### The biaxial strain in the (001) plane required for a chosen mean nearest-neighbour distance in Al8Cu3Pt (C222)

We wish to determine the biaxial strain in the (001) plane for which Al8Cu3Pt (C222) has a mean nearest-neighbour distance of 2.5142 Å, allowing a tolerance of 0.0020 Å. Each trial is a calculation with PBEsol, carried out in VASP 6.6.1. Calculations are available only at the following settings: -1.5, -0.75, 0, +0.75 and +1.5 %.

At 0 %, the initial run gives 2.5325 Å. As the value found so far is too high and stretching a crystal usually moves its atoms apart, the search continues with -1.5 %. The result at this setting is 2.5141 Å. This agrees with the target within the tolerance, and the search concludes.